Selection among crystals of space group R3m by electronic permittivity

We sought, among 11 crystals of space group R3m, one with an electronic permittivity of 4.57, within 0.10. The electronic permittivity was calculated for one candidate at a time, using PBEsol in VASP 6.6.1. Below, the candidates are listed together with their band gap, taken from earlier calculations.

```
candidate,band gap (eV)
NaAsCO,2.810
MgGaInO4,2.072
MgAlGaO4,2.928
Al2O3,4.069
KNaNb2O6,2.160
LiCSN,4.296
AlGaB2N4,2.585
NbAg3TeS3,1.410
Rb2IBrO6,3.060
Al5As4P,1.271
K2IBrO6,2.801
```

In earlier results for crystals of space group R3m, those with a larger band gap were mostly found to have a lower electronic permittivity, and the candidates were selected accordingly. For LiCSN, the first candidate, the calculated electronic permittivity is 2.59. Being too low, the value calls for a smaller band gap. For Rb2IBrO6, with 3.060 eV, the result is 3.39. With the value below the target, we turned to AlGaB2N4, whose band gap is smaller at 2.585 eV, giving 5.12. From the last two results, a straight line meets the target at a band gap of roughly 2.736 eV. Among those left, K2IBrO6 is nearest with 2.801 eV, and its result is 3.49. With the results in hand and the search rule applied, the wanted crystal is expected to have a band gap between 2.585 eV and 2.801 eV. Among the candidates not yet tried, none lies in that range, and the search therefore ends here. The closest value was found for AlGaB2N4, namely 5.12.